# Finding a target formation energy among crystals of space group Cm that contain oxygen

In this part I wanted to find out which of 12 crystals of space group Cm that contain oxygen has a formation energy of -1.680 eV/atom, within 0.040 eV/atom. I calculated the formation energy for one candidate at a time with PBE+D3 in CP2K. I started from the known mean atomic mass of the candidates, listed below.

| candidate | mean atomic mass (u) |
|---|---|
| ZnCdSn2O6 | 51.12 |
| AlGaIn2O6 | 42.23 |
| AlGa2InO6 | 37.72 |
| MgZnO2 | 30.42 |
| Zn3CdHg2O6 | 67.14 |
| AlGa3O6 | 33.21 |
| MgZn2Cd3O6 | 49.02 |
| LuAlGaInO6 | 48.25 |
| MgCd5O6 | 56.86 |
| Cd4B3SbO10 | 42.43 |
| LuGa3O6 | 48.01 |
| MgZn3Cd2O6 | 45.10 |

Among crystals of space group Cm that contain oxygen, a higher mean atomic mass mostly goes with a higher formation energy, according to earlier results. This helped me decide which candidate to try. For Zn3CdHg2O6, the first candidate, I got a formation energy of -0.928 eV/atom. Because the result was too high, I looked for a lower mean atomic mass and chose ZnCdSn2O6 at 51.12 u. I got -1.373 eV/atom. I drew a straight line through my last two results, which reaches the target at a mean atomic mass of roughly 40.07 u. I therefore chose AlGaIn2O6, whose mean atomic mass is 42.23 u, and got -1.891 eV/atom. From a linear estimate based on the last two results, the target should lie near a mean atomic mass of 45.85 u. The closest remaining candidate was MgZn3Cd2O6, at 45.10 u, which gave -1.493 eV/atom. A straight line through the last two results puts the target at a mean atomic mass of about 43.75 u. Of the candidates left, Cd4B3SbO10 (42.43 u) comes nearest, and it gave -1.689 eV/atom. This crystal matches the target of -1.680 eV/atom within the tolerance, which ended my search.